# Control of the band gap of K3Ca2SbO6 (Fddd) by strain along [010] under uniaxial stress

We determine, with LDA in SIESTA, the strain along [010] under uniaxial stress at which K3Ca2SbO6 (Fddd) attains a band gap of 2.758 eV to within 0.005 eV. Structures were relaxed beforehand with PBEsol. Calculations are available only at -3.6, -2.4, -1.2 and 0 %.

At 0 %, the result is 2.685 eV. The first run, at an extreme setting, gave a value too low, so only settings on one side remain. -1.2 % is next and gives 2.722 eV. A straight line through the last two runs reaches the target at about -2.4 %. The nearest available setting, -2.4 %, gives 2.759 eV. This is within tolerance of the target, and no further runs are needed.